At which biaxial strain in the (001) plane does the density of W2MoN3 (Amm2) come to 14.02 g/cm³, within 0.03 g/cm³? Calculations with MACE-MPA-0 in MACE give the answer. Results can be looked up for the settings -1, 0, +1 and +2 %, but not for any intermediate setting.

The search begins with a run at 0 %. The result is 14.21 g/cm³. At this point the result is too high. It is known that stretching a crystal usually lowers its density. The search therefore continues with +1 %, and the value becomes 14.04 g/cm³. The target is reached at +1 %, where the value is 14.04 g/cm³. That took two runs altogether.